We search for the pressure that brings the lattice parameter b of NaMgHBr2 (Pmmm) to 3.761 Å within 0.004 Å, using PBEsol in VASP 6.6.1. The available runs cover 0, 0.5, 1, 1.5 and 2 GPa and no settings in between.

Starting at 1.5 GPa, the result is 3.701 Å. The current result is too low, and pressure usually shortens the lattice parameters. The search therefore tries 0.5 GPa next and obtains 3.741 Å. The straight line through the two latest runs hits the target at about 0.00 GPa. We take 0 GPa, the nearest setting, and obtain 3.763 Å. This lies within the tolerance around the target of 3.761 Å, so the search stops after three runs.